Finding a crystal with a chosen maximum zone-centre phonon frequency without LO shift among crystals of space group P-43m that contain arsenic

We calculate the maximum zone-centre phonon frequency without LO shift of 10 crystals of space group P-43m that contain arsenic one by one with MACE-MPA-0 in MACE until one reaches 262 cm⁻¹ within 10 cm⁻¹.

The following table shows the volume per atom of each candidate, taken from earlier calculations.

```
candidate   volume per atom (Å³)
Mg4Cu4AsP3                 16.72
In4SbAs3                   31.34
In4AsN3                    18.68
Al4AsN3                    12.92
Mg3Pd3As4                  21.55
Al4AsP3                    21.29
Ga4AsN3                    14.27
Nb2Cd3As4                  24.75
B4AsN3                      7.91
Mg3Ni3As4                  18.82
```

Earlier results establish a rule that holds for crystals of space group P-43m that contain arsenic: as the volume per atom rises, the maximum zone-centre phonon frequency without LO shift mostly falls. This rule steers the search.

The first candidate is In4AsN3, and its maximum zone-centre phonon frequency without LO shift comes out as 453 cm⁻¹.

We continue with Nb2Cd3As4, whose volume per atom is larger at 24.75 Å³, because the last result is too high. This yields 169 cm⁻¹.

Drawing a straight line through the two latest results, we expect the target at a volume per atom of about 22.76 Å³. We take Mg3Pd3As4, at 21.55 Å³ the closest left, and obtain 232 cm⁻¹.

A straight line through the last two results puts the target at a volume per atom of about 20.03 Å³. Of the remaining candidates, Mg3Ni3As4 comes closest, with 18.82 Å³, and gives 264 cm⁻¹.

This crystal meets the target of 262 cm⁻¹, and the search stops.